At which biaxial strain in the (110) plane does the density of CaC2 (I4/mmm) reach 2.306 g/cm³, within 0.009 g/cm³? We answer this with PBEsol calculations in SIESTA 5.4.2. Keep in mind that runs exist for -3.6, -2.4, -1.2 and 0 % only.

The first run, at 0 %, gives 2.280 g/cm³.

We move to -1.2 %, since the value so far is too low and stretching a crystal usually lowers its density. This run gives 2.324 g/cm³.

The target of 2.306 g/cm³ sits between the results for -1.2 % and 0 %, but no setting lies between these two, and neither result is within the tolerance. The closest is -1.2 %, with 2.324 g/cm³. A straight line through both results hits the target at about -0.7 %.